Which share of Se replaced by S brings Cd2TeSe (P3m1) to the target mean nearest-neighbour distance?

We want the share of Se replaced by S that brings the mean nearest-neighbour distance of Cd2TeSe (P3m1) to 2.664 Å, allowing 0.004 Å either way. Calculations with SevenNet-0 in SevenNet settle this. The workflow supports runs at 0, 25, 50, 75 and 100 % and at no other settings.

At 100 %, the first run gives 2.650 Å. A first run at the outermost setting gave a value that was too low. The only way to go from there is toward the other end, so we tried 50 % next and got 2.678 Å.

A linear estimate based on the last two runs gives about 75 %. The closest available choice is 75 %, which yields 2.663 Å. That is inside the tolerance for a target of 2.664 Å, so we stop after three runs.